### The effective electron mass of crystals that contain gallium: a search for a target value

The task is to find, among 8 crystals that contain gallium, one whose effective electron mass equals 0.076 mₑ within 0.010 mₑ. Calculations with MS2 in VASP are done one candidate at a time. Each structure had first been relaxed with a different method, PBE. The band gap of each candidate is known from earlier calculations. The values are listed below.

| candidate | structure | band gap (eV) |
|---|---|---|
| AlGaIn2As2P2 | P1 | 0.8 |
| AlGa4N5 | I-4m2 | 2.0 |
| Lu4AlGa3O12 | R3 | 3.5 |
| Ga3InN4 | Pm | 0.8 |
| ScGaInN3 | P3m1 | 0.9 |
| LiMg6GaO8 | P4/mmm | 2.7 |
| Al7GaN8 | P3m1 | 3.6 |
| Lu4Al3GaO12 | R3 | 4.1 |

Earlier results for crystals that contain gallium show a pattern. Those with a larger band gap mostly have a larger effective electron mass. This guides the choice of candidates.

First, Al7GaN8 is calculated. Its effective electron mass is 0.309 mₑ. This is too high. The next candidate should have a smaller band gap. We take ScGaInN3, with a band gap of 0.9 eV. It gives 0.132 mₑ. Too high. We move to a smaller band gap and select AlGaIn2As2P2, with 0.8 eV. There the value is 0.082 mₑ. This is the crystal we were looking for.